Goal: find the biaxial strain in the (001) plane at which the density of MgCuSb (half-Heusler) reaches 6.03 g/cm³, within 0.01 g/cm³. Calculations with PBEsol in VASP 6.6.1 are used to answer this. Runs can be done at -1.5, 0, +1.5 and +3 % only.

At +3 %, the first calculation returns 5.75 g/cm³. With the value too low and the fact that stretching a crystal usually lowers its density, 0 % is the next setting to run. It yields 5.94 g/cm³. Drawing a straight line through the two latest results puts the target at about −1.4 %, so −1.5 % is used as the nearest available setting. Result: 6.03 g/cm³. This meets the tolerance. Search finished.